Among 10 crystals of space group I2_12_12_1 that contain sulfur, a crystal with a lattice parameter b of 6.151 Å, within 0.030 Å, is sought. Candidates are calculated one after the other with PBEsol in VASP.

Each candidate is listed below with its mean atomic mass, which was known beforehand.

| candidate | mean atomic mass (u) |
|---|---|
| Cd2SeS | 83.96 |
| InAgTeS | 95.59 |
| AlAuSeS | 83.75 |
| Zn2SeS | 60.45 |
| TiSeS | 52.97 |
| CuBSeS | 46.35 |
| AlAgSeS | 61.47 |
| MgCdSeS | 61.94 |
| MgZnSeS | 50.18 |
| NaInTeS | 74.37 |

Earlier results for crystals of space group I2_12_12_1 that contain sulfur show that those with a higher mean atomic mass mostly have a larger lattice parameter b. This trend is used to guide the choice of candidates.

A first calculation was made for AlAgSeS, giving 5.840 Å. Since the result was too low, NaInTeS was chosen next for its higher mean atomic mass of 74.37 u. A value of 7.012 Å was obtained. A linear estimate from the last two results places the target near a mean atomic mass of 64.89 u. The closest remaining candidate is MgCdSeS, at 61.94 u, for which 5.867 Å was obtained. The search has been concluded without a match. On the basis of the results obtained so far and the rule used to guide the search, the wanted crystal is expected to have a mean atomic mass between 61.94 u and 74.37 u, but none of the untried candidates falls in that range. The closest result, 5.867 Å, was obtained for MgCdSeS.